We want to find the strain along [110] under uniaxial stress at which the volume per atom of Pa3Sb4 (I-43d) comes to 26.96 Å³, to within 0.01 Å³, and use MACE-MPA-0 calculations in MACE 0.3.16 for this purpose. It is worth keeping in mind that the runs are limited to a fixed set of settings, namely -1, -0.5, 0, +0.5 and +1 %.

At 0 %, the starting point, the result is 26.98 Å³. Our current result is too high. We know from physics that stretching a crystal usually gives it more volume. This points to −1 % as the next setting, and the calculation gives 26.87 Å³. The runs at −1 % and 0 % fall on either side of the target, so we try −0.5 % between them. This yields 26.93 Å³. The search therefore ends without a setting that reaches the target within the tolerance. The results for −0.5 % and 0 %, which sit next to each other in the range, bracket the target of 26.96 Å³, but both lie outside the tolerance. The best we can report is 0 %, with 26.98 Å³, and a linear interpolation places the target at roughly −0.20 %.